### Which of the crystals of three elements has the wanted density

The task: among 14 crystals of three elements, find a crystal with a density of 2.64 g/cm³, within 0.40 g/cm³. VASP 6.6.1 with LDA calculates one candidate after another. For every candidate, we already know the mean atomic mass, listed here:

| candidate | structure | mean atomic mass (u) |
|---|---|---|
| Al5InP6 | C222 | 36.3 |
| Sn2SeS | R-3m | 87.1 |
| GaAlN2 | Pmc2_1 | 31.2 |
| Ta2CuRu | I4/mmm | 131.6 |
| Sc2AlAs3 | P-6m2 | 56.9 |
| Ta3SiB2 | P-3m1 | 98.8 |
| Nb2Co5Ir | Amm2 | 84.1 |
| Zn4Se3S | P-43m | 66.3 |
| CoAg2Sn | Heusler | 98.3 |
| Ge2Se3S | P3m1 | 69.0 |
| TaW2N3 | P-6m2 | 98.4 |
| InBP2 | R3m | 46.9 |
| NiPtS2 | R3m | 79.5 |
| CdSnO2 | P4mm | 65.8 |

The choice follows a trend from earlier results for crystals of three elements: those with a higher mean atomic mass mostly have a higher density.

For Zn4Se3S, the first candidate, the calculated density is 5.27 g/cm³.

The result lies above the target. We therefore turn to InBP2, whose mean atomic mass of 46.9 u is lower, and obtain 4.44 g/cm³.

This is too high, so the next candidate has a lower mean atomic mass: Al5InP6, with 36.3 u. It gives 2.89 g/cm³.

This crystal is therefore the one the search looks for.